## Finding the pressure that gives AgRu (Cmmm) the wanted density

We're searching for the pressure that gives AgRu (Cmmm) a density of 11.46 g/cm³, plus or minus 0.03 g/cm³, by running MACE-MPA-0 in MACE 0.3.16 at several settings. The set of possible runs is limited to 0, 3, 6 and 9 GPa.

At 0 GPa, the first calculation comes out at 10.90 g/cm³. The value so far is too low. We know that pressure raises the density, so the next setting should lie on the side that corrects this. That points to 3 GPa, which gives 11.11 g/cm³. Using a straight line through the two latest runs, we'd expect the target at about 8.0 GPa. We run the nearest setting, 9 GPa, and get 11.47 g/cm³. That is within the tolerance, so the search ends here, after three runs.